**Finding the share of W replaced by In that gives W (bcc) the right mean nearest-neighbour distance**

The aim here is to find the share of W replaced by In at which the mean nearest-neighbour distance of W (bcc) reaches 3.0157 Å, within 0.0300 Å. Calculations with PET-MAD-S 1.6 in UPET 0.3.1 provide the answer. Runs are available at 0, 25, 50, 75 and 100 % and at no other settings.

The search begins at 50 %, where the result is 2.8578 Å. Since the value is too low and the direction is not yet known, a second run is made at 25 %. It yields 2.7994 Å. The step took the value further from the target. Trying the other side, at 75 %, gives 2.9964 Å. This result is close enough to the target of 3.0157 Å, and the search stops.